**Search over biaxial strain in the (0001) plane for a chosen mean nearest-neighbour distance in Mg5Hg3SeS7 (P3m1)**

The question is which biaxial strain in the (0001) plane gives Mg5Hg3SeS7 (P3m1) a mean nearest-neighbour distance of 2.466 Å, within 0.001 Å. It is answered by calculations with PBEsol, carried out in VASP. Calculations are available only at the following settings: -2, -1, 0, +1 and +2 %.

A first calculation at −1 % gives 2.471 Å. Because stretching a crystal usually moves its atoms apart, a value that is too high points the search towards −2 %, where the result is 2.466 Å. This is within the tolerance, and the search ends after two runs.